Search over 8 films that contain titanium for an ionisation energy of 6.861 eV, within 0.050 eV. Method: PBE. Program: CP2K. One candidate per run. Relaxation of the structures was done earlier, with LDA.

From earlier calculations, the candidates have the following values of band gap.

```
candidate         crystal structure    film  band gap (eV)
MgTi2O5(001)                   Cmcm   9.9 Å           2.29
HfTiO4(100)                   I-4m2   7.7 Å           3.08
Cs2TiIBrCl4(100)               I4mm  14.8 Å           1.30
SrTiO3(100)                  I4/mcm   5.4 Å           3.28
TiO2(110)                  P4_2/mnm  12.9 Å           2.13
TiZnMoO6(010)                    Cm   7.3 Å           2.56
ZrTi3O8(100)                   Cmmm   9.7 Å           1.60
TiSiO4(010)                    Cmmm   9.4 Å           0.58
```

For films that contain titanium, earlier results indicate that the ionisation energy is mostly lower where the band gap is larger. The search uses this to decide which candidate to try.

The search starts with SrTiO3(100). The result is 5.534 eV. Below the target. A smaller band gap is needed, so ZrTi3O8(100) comes next, with 1.60 eV. Its result is 7.238 eV. A straight line through the last two points meets the target near a band gap of 1.97 eV. Among those left, TiO2(110) is nearest with 2.13 eV. Its result is 7.352 eV. TiO2(110) goes against the rule of thumb. Its result is further from the target. The band gap alone does not decide. The search continues. Since the value is above the target, a candidate with a larger band gap is chosen: TiZnMoO6(010), at 2.56 eV. Its result is 6.876 eV. This is the one that was looked for, with the target of 6.861 eV met.